# Search over biaxial strain in the (100) plane for a wanted mean nearest-neighbour distance of FeCoB (Fmmm)

At which biaxial strain in the (100) plane does the mean nearest-neighbour distance of FeCoB (Fmmm) come to 2.140 Å, within 0.001 Å? Calculations with MACE-MPA-0, run in MACE, are used to settle this. No runs can be made between the listed settings, which are -0.8, 0, +0.8 and +1.6 %.

The initial run is made at 0 % and returns 2.137 Å.

The latest result is too low. The next setting is taken from the side indicated by the fact that stretching a crystal usually moves its atoms apart, so the search proceeds to +1.6 %, where the value is 2.144 Å.

A linear estimate based on the last two runs gives about +0.69 %, and the run at the nearest available setting, +0.8 %, results in 2.141 Å.

This result lies within the tolerance around the target of 2.140 Å, so the search stops here after three runs.